Among crystals of space group P4/nmm: a crystal with a specified elastic constant C33

This brief searches 13 crystals of space group P4/nmm for an elastic constant C33 of 191.1 GPa within 20.0 GPa. Candidates are calculated one by one with r2SCAN in the unnamed code. The volume per atom of each candidate, from earlier calculations, is listed below.

| candidate | volume per atom (Å³) |
|---|---|
| TiRuGe | 16.1 |
| LiMgBi | 23.1 |
| WSiGe | 14.2 |
| LaRuC | 19.7 |
| TaNbC2 | 11.2 |
| ZrTiAg | 19.1 |
| NaMgBi | 28.9 |
| LaAuSb2 | 26.5 |
| LiAlSi | 17.8 |
| WSiAs | 15.4 |
| NaMgP | 21.3 |
| ZrIrP2 | 16.0 |
| ThNCl | 19.5 |

The choice is guided by earlier results for crystals of space group P4/nmm: where the volume per atom is larger, the elastic constant C33 is mostly lower. First comes NaMgP. Its elastic constant C33 is 76.2 GPa. Below target. Next is ZrTiAg, whose volume per atom is smaller, at 19.1 Å³. It returns 185.1 GPa. At 185.1 GPa, ZrTiAg reaches the target of 191.1 GPa after two runs.